Searching crystals that contain carbon for a wanted bulk modulus

Which of 11 crystals that contain carbon has a bulk modulus of 227.14 GPa, within 7.00 GPa? We calculate the bulk modulus for one candidate at a time with PET-OMAD-S in UPET 0.3.1. The formation energy of every candidate is already known from earlier calculations. The table below collects these values.

| candidate | structure | formation energy (eV/atom) |
|---|---|---|
| HfTa2SiC4 | P3m1 | −0.034 |
| ZrTiC2 | Pmmn | −0.868 |
| SiGe5C4 | Cm | 0.744 |
| TiTaC2 | P4/mmm | −0.887 |
| Ta3WC4 | Pm-3m | −0.456 |
| Si7GeC8 | F-43m | −0.186 |
| Zr7HfC2N6 | Pm | −1.745 |
| Hf2Ti2CN3 | R3m | −1.711 |
| Si8SnC3 | Cm | 0.136 |
| TiTa4WC6 | P3m1 | −0.607 |
| Ti3Nb3Al2C4 | P3m1 | −0.752 |

The choice is guided by earlier results for crystals that contain carbon: those whose formation energy is higher mostly have a bulk modulus that is lower.

The first candidate is Ti3Nb3Al2C4, with a bulk modulus of 169.11 GPa. That is too low, so we turn to a crystal with a lower formation energy: Hf2Ti2CN3, whose formation energy is −1.711 eV/atom. It gives 251.67 GPa. Since the result is above the target, the next candidate should have a higher formation energy. We pick TiTaC2 (−0.887 eV/atom), which gives 270.72 GPa. Contrary to expectation, TiTaC2 takes us further from the target. The formation energy is evidently not the whole story, and the search continues. With the result above the target, we try ZrTiC2, whose formation energy of −0.868 eV/atom is higher. Its result is 229.44 GPa. This is the crystal we were looking for, so the search stops here.